A search of crystals that contain oxygen for a given electronic permittivity

Task: find which of 10 crystals that contain oxygen has an electronic permittivity of 7.4, within 0.2. Electronic permittivity is calculated one candidate at a time with PBE in Quantum ESPRESSO. Geometries come from an earlier relaxation with LDA.

Earlier calculations give the band gap for each candidate:

```
candidate  structure  band gap (eV)
CaZnO2          P3m1          1.756
TiO2        P4_2/mnm          1.930
Na3ClO         Pm-3m          2.345
KNbO3           P4mm          1.657
PbTiO3          P4mm          1.622
HfO2        P4_2/mnm          4.197
HfO2        P4_2/nmc          4.810
SiO2          P3_221          6.028
HfSiO4         I-4m2          4.245
TiO2           Fd-3m          3.435
```

Among crystals that contain oxygen, a larger band gap has mostly gone with a lower electronic permittivity in earlier results. The search uses this to choose candidates.

The first candidate is SiO2, with an electronic permittivity of 2.5.

To raise the value, CaZnO2 (band gap 1.756 eV, so smaller) is tried: 4.1.

PbTiO3 follows, chosen for its smaller band gap of 1.622 eV. Result: 7.4.

The result lies within the tolerance, so the search stops at this crystal.